This section seeks, among 11 single layers, one whose electron affinity is 4.120 eV within 0.070 eV. Each candidate is calculated in turn with PBE+D3(BJ) in GPAW.

The table below lists the band gap of each candidate, taken from earlier calculations.

```
candidate,band gap (eV)
ZrHfSnSe6,0.4
MgHgI4,2.0
Hf2TiS6,0.6
ZrHfSeS3,0.8
ZrHfO4,4.5
PtO2,1.7
PtSe2,1.3
ZnPbSe2,1.4
Au2WS4,1.1
P2Se3,1.8
WO2,1.4
```

As earlier results for single layers show, those with a larger band gap tend to have a smaller electron affinity, which serves as a guide in choosing candidates. For ZrHfSeS3, the first candidate, the electron affinity comes out as 5.191 eV. Too high a result points to a larger band gap, and MgHgI4, at 2.0 eV, is calculated next, yielding 4.142 eV. Here the tolerance is met, and this crystal is the one that was looked for.